**Which share of S replaced by Se gives GeS (R3m) the right density**

So, for GeS (R3m): which share of S replaced by Se brings its density to 5.0 g/cm³, to within 0.1 g/cm³? We'll work it out with rev-vdW-DF2, using CP2K. Keep in mind that the choices are 0, 25, 50, 75 and 100 %. We can't do a run at any other setting.

At 0 %, the result is 4.1 g/cm³. Here the first run already used the outermost setting and landed too low. With only one side left to try, we take 50 %, and the result is 4.7 g/cm³. From a straight line through the last two runs, the target should be around 75 %. We run at 75 %, the nearest available setting, and get 5.0 g/cm³. That lands inside the tolerance around the target of 5.0 g/cm³, so we stop.